The aim is to find, among 10 crystals of space group Fm-3m that contain oxygen, one with a maximum zone-centre phonon frequency without LO shift of 617.99 cm⁻¹ to within 9.00 cm⁻¹. I compute the maximum zone-centre phonon frequency without LO shift for one candidate at a time using MACE-MPA-0 in MACE 0.3.16.

The table gives the bulk modulus of every candidate, as obtained in earlier calculations.

```
candidate,bulk modulus (GPa)
K2TaBiO6,121
TiTaPb2O6,157
NaLuZr2O6,167
LuYAl2O6,197
CaTi2SnO6,188
BaTi2SnO6,176
Ba2FeBiO6,116
SrTi2SnO6,183
Ba2NbRuO6,157
NaNdZr2O6,168
```

In earlier results for crystals of space group Fm-3m that contain oxygen, candidates with a higher bulk modulus mostly showed a higher maximum zone-centre phonon frequency without LO shift. I choose the next candidate accordingly.

1. For the first candidate, NaLuZr2O6, the calculation gives 880.18 cm⁻¹.
2. With the result above the target, I move to Ba2FeBiO6, whose bulk modulus of 116 GPa is lower. The calculation gives 613.60 cm⁻¹.

This crystal is the one sought, as its value is close enough to 617.99 cm⁻¹ to meet the tolerance.